Matching a desired transverse speed of sound within a set of crystals that contain calcium

The task is to find, among 9 crystals that contain calcium, a crystal whose transverse speed of sound is 2.7 km/s, allowing a deviation of 0.1 km/s. We calculate the candidates one after another with r2SCAN in VASP 6.6.1. The table below lists the volume per atom of each candidate, as known from earlier calculations.

| candidate | volume per atom (Å³) |
|---|---|
| CaGe2PbO6 (Fm-3m) | 10.9 |
| SrCaO2 (R-3m) | 15.5 |
| Ca3PbO (Pm-3m) | 22.9 |
| Ca2CuO3 (Immm) | 12.5 |
| Ca3SnO (Pm-3m) | 22.5 |
| CaSnSe2 (P4/mmm) | 26.8 |
| Ca4As2O (I4/mmm) | 22.8 |
| CaO (rock salt) | 13.9 |
| CaGe2 (R-3m) | 23.4 |

Among crystals that contain calcium, a larger volume per atom has mostly gone together with a lower transverse speed of sound in earlier results. This helps us decide which candidate to try next.

A first calculation is made for Ca4As2O. The result is 3.7 km/s.

The result lies above the target. We therefore turn to CaSnSe2, which has a larger volume per atom of 26.8 Å³, and obtain 2.5 km/s.

This is too low, so we next choose a crystal with a smaller volume per atom: CaGe2, whose volume per atom is 23.4 Å³. It gives 3.0 km/s.

In summary, the search closes without a result. The results so far and the guiding rule point to a volume per atom between 23.4 Å³ and 26.8 Å³, but no untried candidate lies in that range. Across three runs, the closest value was 2.5 km/s, obtained for CaSnSe2.